At which biaxial strain in the (001) plane does the volume per atom of AgSbS2 (Pmmm) come to 25.49 Å³? The tolerance is 0.04 Å³. To answer this, I ran PET-OMat-S calculations in UPET 0.3.1. Runs are possible only at the following settings: 0, +0.8, +1.6 and +2.4 %.

I started at 0 %. This gives 25.20 Å³.

So far the result is too low. Since stretching a crystal usually gives it more volume, the next setting should be +1.6 %. The run with +1.6 % gives 25.70 Å³.

Following a straight line through the last two points, the target lies near +0.93 %. The next run is therefore at +0.8 %. It gives 25.46 Å³.

The result matches 25.49 Å³ within the tolerance. So the search stops after three runs.